# Determination of the biaxial strain in the (100) plane at which GeSnO4 (I-4m2) attains a prescribed band gap

The biaxial strain in the (100) plane at which the band gap of GeSnO4 (I-4m2) attains 4.028 eV, to within 0.030 eV, is to be determined. For this purpose, calculations are carried out with GLLB-SC using GPAW. The geometries had been obtained in advance by relaxation with PBEsol. The settings open to calculation are restricted to -4.5, -3, -1.5 and 0 %.

A value of 3.342 eV results from the first run, at 0 %. A value that is too low was obtained in the first run, which used the end point of the range of settings. The remaining settings all lie on one side of it, and -3 % is taken next. It gives 3.804 eV. A straight line drawn through the last two points meets the target at about -4.5 %. The next run is carried out at the nearest available setting, -4.5 %, with the result 4.037 eV. This is within the tolerance, and the search ends.